Exercise: at which biaxial strain in the (0001) plane does the mean nearest-neighbour distance of HfSnSe2S2 (P-3m1) reach 2.613 Å, within 0.001 Å? Calculations with PET-MAD-S 1.6+D3(BJ) in UPET answer this. Only the settings -1.5, -1, -0.5 and 0 % can be used for runs.

A first run at 0 % yields 2.618 Å. With the value too high and given that stretching a crystal usually moves its atoms apart, the search moves to -1 %. Result: 2.609 Å. The last two runs, joined by a straight line, meet the target at about -0.56 %. At -0.5 %, the nearest setting, the result is 2.614 Å. This lies within the tolerance, so the search ends after three runs.